Looking through crystals that contain tantalum for a suitable density of states near the Fermi level

Using the unnamed code with PBEsol, the density of states near the Fermi level is calculated for one candidate at a time, to find which of 11 crystals that contain tantalum has a value of 1.5 states/eV per atom, within 0.1 states/eV per atom. The following table gives the mean atomic mass of all candidates, which is known beforehand.

| candidate | structure | mean atomic mass (u) |
|---|---|---|
| Ta2Br | C2/m | 147.27 |
| Ta2NbP3 | P-3m1 | 91.29 |
| ZrTiTaSi6 | P2 | 54.28 |
| Ta3P2C | R32 | 102.80 |
| TiTaRu2 | P-6m2 | 107.74 |
| TaB2 | I4_1/amd | 67.52 |
| TaW2Ge6 | C222 | 109.38 |
| TaVPC | P-6m2 | 68.72 |
| TaCo5 | C2/m | 79.27 |
| TiTaB2 | P4/mmm | 62.61 |
| Ta5V | Cmmm | 159.28 |

The choice of candidates was guided by a trend seen in earlier results for crystals that contain tantalum: those with a higher mean atomic mass mostly have a higher density of states near the Fermi level.

For the first candidate, ZrTiTaSi6, the calculated density of states near the Fermi level is 0.3 states/eV per atom.

The result lies below the target, so Ta5V is tried next, as its mean atomic mass is higher (159.28 u). It gives 1.4 states/eV per atom.

The result is within the tolerance, which means this crystal is the answer, found after two runs.